The target is a lattice parameter c of 40.183 Å for GeBi2Te4 (R-3m), with a tolerance of 0.100 Å. Runs with r2SCAN+rVV10 in the unnamed code are made at different values of the pressure until it is met. The accessible settings are limited to 0, 2, 4 and 8 GPa.

A first run at 8 GPa gives 39.421 Å. So far the value is too low. The relevant fact is that pressure usually shortens the lattice parameters. Accordingly, 4 GPa is tried next. Its result is 40.222 Å.

The target of 40.183 Å is thus met within the tolerance. The search ends after two runs. By interpolating between the runs, a value of precisely 40.183 Å is expected near 4.19 GPa.